For SiO2 (P6_222), the biaxial strain in the (10-10) plane is varied until the mean nearest-neighbour distance reaches 1.592 Å within 0.001 Å. All runs use non-SCC DFTB in DFTB+. Calculations can be performed at -1, 0, +1 and +2 % only.

The initial run is made at 0 % and gives 1.589 Å. It is known that stretching a crystal usually moves its atoms apart. As the value so far is too low, +2 % is the appropriate next setting. It yields 1.596 Å. The last two runs define a straight line that meets the target at about +0.9 %. The nearest possible setting, +1 %, yields 1.592 Å. This is within the tolerance of the target, and the search ends after three runs.